The aim is to find the biaxial strain in the (0001) plane at which the density of GaInS2 (P-6m2) comes to 3.94 g/cm³, within 0.01 g/cm³, using optB88-vdW calculations in CP2K 2026.2. Calculations can be carried out only at the following settings: 0, +1.5, +3 and +4.5 %.

Starting at 0 %, the result is 4.17 g/cm³. Because stretching a crystal usually lowers its density, a value that is too high indicates which side to search next. The choice is +3 %, giving 4.02 g/cm³.

Using a straight line through the last two runs, the estimate is about +4.6 %. The nearest setting, +4.5 %, yields 3.94 g/cm³. Here the result falls within the tolerance, which concludes the search.